# Searching crystals of space group Imm2 for a target density

Which of 14 crystals of space group Imm2 reaches a density of 3.44 g/cm³, to within 0.20 g/cm³? Candidates are calculated in turn with PET-OMat-S in UPET. The mean atomic mass of each candidate is already known and listed below.

```
candidate    mean atomic mass (u)
Al5As4P                        47
Al2In2Sb3As                    90
Ga2BAs2P                       55
VNiAg                          73
CoIrRu                        117
B3SbP2                         36
GeAs2Te3S                      91
FeCoTe2                        92
GaFe2N3                        37
GaSb2AsP2                      75
Nb3VN4                         48
ZrHfS                         101
Al7Sb4P3                       55
Al3Ga2As3P2                    51
```

For crystals of space group Imm2, earlier results link a higher mean atomic mass with a higher density in most cases, which indicates where to look next. Calculation starts with GeAs2Te3S, whose density comes out at 5.47 g/cm³. With the result above the target, the search moves to a lower mean atomic mass and takes GaSb2AsP2 (75 u), which gives 4.57 g/cm³. This is too high, so a crystal with a lower mean atomic mass is next: Ga2BAs2P, with 55 u. It gives 4.80 g/cm³. The step to Ga2BAs2P led away from the target, against the rule of thumb, so the mean atomic mass cannot be the whole story. The search carries on. Since the result exceeds the target, the next choice is Al5As4P, whose mean atomic mass of 47 u is lower. It yields 3.36 g/cm³. This crystal meets the target of 3.44 g/cm³, so the search ends after four runs.